### Picking one of the crystals that contain aluminium by its mean nearest-neighbour distance

Which of 9 crystals that contain aluminium has a mean nearest-neighbour distance of 2.65 Å, within 0.03 Å? We calculate the mean nearest-neighbour distance with PET-MAD-S 1.6 in UPET, one candidate at a time.

The mean atomic mass is already known for every candidate. Here it is:

\begin{tabular}{lrr}
\hline
candidate & structure & mean atomic mass (u) \\
\hline
AlIn2Sb2P & P3m1 & 89 \\
TiNb2AlC2 & P6\_3/mmc & 47 \\
Sc3Al3Ga5BN12 & P31m & 31 \\
BaZrAl2O6 & P2\_1/m & 38 \\
Al4Ni3Pt & P4/mmm & 60 \\
Al2GaAsP2 & I-4m2 & 43 \\
AlAuSeS & I2\_12\_12\_1 & 84 \\
AlSb2AsP2 & P3m1 & 68 \\
AlGa2In3Sb6 & Cm & 103 \\
\hline
\end{tabular}

Earlier results give us a rule of thumb for crystals that contain aluminium. When the mean atomic mass is higher, the mean nearest-neighbour distance is mostly larger too. This guides which candidate we try. First up is AlGa2In3Sb6, with a mean nearest-neighbour distance of 2.71 Å. This is too high, so we go to a crystal with a lower mean atomic mass. That is AlIn2Sb2P, with 89 u. Its result is 2.65 Å. This is the crystal we were looking for.